At which strain along [110] under uniaxial stress does the volume per atom of Si (diamond) come to 19.99 Å³, within 0.03 Å³? We answer this with calculations using LDA in GPAW. The settings available for the runs were -2.4, -1.2, 0, +1.2 and +2.4 %, and no others.

The search begins at 0 %, with a result of 19.75 Å³. The value so far is too low. Since stretching a crystal usually gives it more volume, the next setting should lie on the side that corrects this, so we try +1.2 %, which gives 19.88 Å³. Going by a straight line through the last two runs, the target lies at about +2.2 %. So the next run is at +2.4 %, the nearest possible setting, which gives 20.01 Å³. That is close enough to the target of 19.99 Å³, and the search stops after three runs.